Using PBEsol in VASP, we searched for the pressure at which the mean nearest-neighbour distance of Zn3SeS2 (P3m1) equalled 2.337 Å within 0.003 Å. The available settings were 0, 1.5, 3 and 6 GPa, and no calculations were made between or beyond them.

We began at 3 GPa and obtained 2.309 Å.

Given a value that was too low, and given that pressure usually brings the atoms closer together, the search moved to 0 GPa. The calculation returned 2.337 Å.

With the result inside the tolerance around the target of 2.337 Å, the search finished after two runs.